# Setting the strain along [010] under uniaxial stress so that AlGaInP3 (Cm) has the required maximum zone-centre phonon frequency without LO shift

Find the strain along [010] under uniaxial stress that brings the maximum zone-centre phonon frequency without LO shift of AlGaInP3 (Cm) to 416.0 cm⁻¹ within 0.7 cm⁻¹. Calculations use PBE in VASP 6.6.1. Calculations can only be run at the following settings: -4.5, -3, -1.5 and 0 %.

At 0 % the result is 412.3 cm⁻¹. Since the first run was already at an end of the range and came out too low, all remaining settings lie on one side. -3 % is next and gives 421.3 cm⁻¹. A straight line through the last two runs reaches the target at about -1.2 %. The nearest available setting is -1.5 %, which gives 416.4 cm⁻¹. The result agrees with the target of 416.0 cm⁻¹ within the tolerance, so no further runs are needed.